### Finding the strain along [111] under uniaxial stress that gives WO3 (ReO3 type) a chosen uniaxial stress

Which strain along [111] under uniaxial stress gives WO3 (ReO3 type) a uniaxial stress of 2.9 GPa? A deviation of up to 0.6 GPa is accepted. The uniaxial stress is calculated with PBE in ABINIT 10.8.3. Calculations can be done for -3, -1.5, +1.5 and +3 % and for no other setting.

The first run, at -1.5 %, gives -2.8 GPa.

So far the result is too low. We know that more stretching needs more tensile stress. That points to +1.5 %, which gives 2.9 GPa.

Close enough to the target of 2.9 GPa. The search ends after two runs.